Let's find which biaxial strain in its plane brings the mean nearest-neighbour distance of ReMo2Se3S3 (single layer) to 2.4345 Å, within 0.0010 Å. The calculations use r2SCAN in VASP 6.6.1. Runs exist for -1.5, -0.75, 0, +0.75 and +1.5 %. Those are the only settings we can pick from.

Starting at 0 %, the result is 2.4295 Å. The value so far is too low. We know that stretching a crystal usually moves its atoms apart, so the next setting should lie on the side that corrects this. That points to +1.5 %, which gives 2.4406 Å. A straight line through the last two results hits the target at roughly +0.68 %. The nearest setting to that is +0.75 %, which gives 2.4349 Å. That meets the target of 2.4345 Å within the tolerance. The search took three runs in total.